Target: a formation energy of -2.7328 eV/atom, within 0.1000 eV/atom. Candidates: 15 crystals that contain caesium. Method: PBE in the unnamed plane-wave code, one calculation per candidate. Each candidate's mean atomic mass is already available. Here they are.

| candidate | structure | mean atomic mass (u) |
|---|---|---|
| Cs2Ge2I3Cl3 | P-4m2 | 89.8 |
| CsCa2Nb3O10 | P4/mmm | 40.7 |
| CsRbNi2Cl6 | P-6m2 | 54.8 |
| CsLaZrHfO6 | Cm | 63.8 |
| Cs2InCuI6 | Fm-3m | 120.6 |
| CsK3Pt2C4 | P3m1 | 68.8 |
| CsRbFe4As4 | Cmmm | 74.1 |
| Cs3Rb2Ca2As3 | Imm2 | 87.5 |
| Cs2YAgF6 | Fm-3m | 57.7 |
| Cs2RbF3 | I4/mmm | 68.0 |
| CsAu3SbCl | P3m1 | 146.8 |
| Cs2AlCuCl6 | Fm-3m | 56.9 |
| Cs2NaPb3I9 | P-3m1 | 136.8 |
| CsYCd8 | C2/m | 112.1 |
| CsRbHgPdI6 | P4/nmm | 128.7 |

For crystals that contain caesium, earlier data suggest the mean atomic mass and the formation energy mostly rise together: a higher mean atomic mass usually means a higher formation energy. This steers the search.

For the first candidate, Cs2YAgF6, the calculated formation energy is -2.9633 eV/atom. That is too low, so a crystal with a higher mean atomic mass is next: CsLaZrHfO6, whose mean atomic mass is 63.8 u. It gives -3.1353 eV/atom. Here the rule of thumb fails: CsLaZrHfO6 lands further from the target. Mean atomic mass is clearly only part of the picture. The search continues. Since the value falls short, we turn to CsRbFe4As4, with a higher mean atomic mass of 74.1 u. The result is -0.2741 eV/atom. A linear estimate from the last two results points to a mean atomic mass of about 65.2 u. The closest remaining candidate is Cs2RbF3 (68.0 u), which gives -2.6354 eV/atom. This crystal meets the target, so the search is done.